The task: find the pressure at which NbSiC2 (P6_3mc) has a volume per atom of 11.76 Å³, give or take 0.04 Å³. Calculations with PET-OMAD-S, run in UPET 0.3.1, will answer it. For this question, the allowed settings are 0, 4, 8, 12 and 16 GPa. A run at any other setting is not possible.

To begin, a run at 0 GPa yields 12.21 Å³. So far the value is too high. Since pressure lowers the volume per atom, the next setting should lie on the side this points to, so we try 4 GPa. It gives 11.97 Å³. From the last two runs, a linear estimate puts the target at roughly 7.5 GPa. We take 8 GPa, the nearest available setting, and obtain 11.75 Å³. This result is close enough to the target of 11.76 Å³, and the search stops here after three runs.